So here's the problem: of 13 crystals that contain magnesium, which one has a minimum direct gap of 3.23 eV, to within 0.10 eV? We'll compute the minimum direct gap one candidate at a time, with LAK in VASP. The structures weren't relaxed again. They had been relaxed with PBE before.

The mean atomic mass of every candidate is known in advance, so here it is.

| candidate | structure | mean atomic mass (u) |
|---|---|---|
| MgPb4Se4S | I4mm | 120.1 |
| MgTe2 | Pa-3 | 93.2 |
| MgZr2O5 | Cmcm | 35.8 |
| Mg2SnO4 | Imma | 33.0 |
| MgSn2O3 | P2_1/m | 51.6 |
| MgPb2TeO6 | Fm-3m | 66.2 |
| MgZn3O4 | Pm | 35.6 |
| MgNb2O6 | P4_2/mnm | 34.0 |
| Mg2HfSiO6 | R3 | 35.1 |
| MgMoPb2O6 | I4/m | 63.1 |
| MgZnIn4O8 | F-43m | 48.4 |
| MgI2O6 | P2_1 | 41.6 |
| Mg4Se3S | Pm-3m | 45.8 |

Among crystals that contain magnesium, a higher mean atomic mass has mostly gone with a smaller minimum direct gap in earlier results, so we can use the mean atomic mass as a guide.

The first candidate is Mg2SnO4, which gives 3.35 eV.

Since that's too high, we look for a higher mean atomic mass. For Mg2HfSiO6 the mean atomic mass is 35.1 u, and the result is 5.70 eV.

Against what the rule of thumb suggests, Mg2HfSiO6 takes us further from the target, which shows the mean atomic mass isn't the whole story. We're over the target, so the next candidate should have a higher mean atomic mass. MgTe2 has 93.2 u, and it comes out at 1.58 eV.

If we draw a straight line through the last two points, the target sits at a mean atomic mass near 69.9 u. The closest remaining candidate is MgPb2TeO6, at 66.2 u, which gives 3.21 eV.

This is close enough to the target of 3.23 eV, so the search can stop with this crystal.